What share of Hf replaced by Ge brings the mean nearest-neighbour distance of HfSiO4 (P2_1) to 1.6866 Å? We accept anything within 0.0030 Å and find it with MACE-MPA-0 calculations in MACE 0.3.16. The list of possible settings is short: 0, 25, 50, 75 and 100 %. Nothing outside that list can be run.

Starting at 25 %, we get 1.7065 Å.

The value is above the target, and one point doesn't show us the direction. A second run at 50 % gives 1.6875 Å. This is close enough to 1.6866 Å, and we can stop after two runs.